**Among crystals of space group P3m1, a crystal with the wanted minimum direct gap**

Out of 9 crystals of space group P3m1, we want the one with a minimum direct gap of 1.874 eV within 0.100 eV. The minimum direct gap comes from rSCAN calculations in Quantum ESPRESSO, done candidate by candidate. We did not relax the structures again here. They come from an earlier relaxation with PBEsol. The candidates and their known mean atomic mass are listed in the table below.

| candidate | mean atomic mass (u) |
|---|---|
| ZnCdO2 | 52.45 |
| Li2ICl | 44.06 |
| MgZnO2 | 30.42 |
| Cu2ICl | 72.36 |
| YAlO3 | 32.78 |
| Ag2ICl | 94.52 |
| Sr2PH | 51.81 |
| NaLiS2 | 23.51 |
| Ca2PH | 28.03 |

Earlier results for crystals of space group P3m1 show that those with a higher mean atomic mass mostly have a smaller minimum direct gap. We use this to guide the choice among the candidates. First up is ZnCdO2, with a result of 0.200 eV. To bring the value up we choose a lower mean atomic mass: Ca2PH has 28.03 u and gives 1.920 eV. That is within the tolerance, so this is the crystal we were looking for.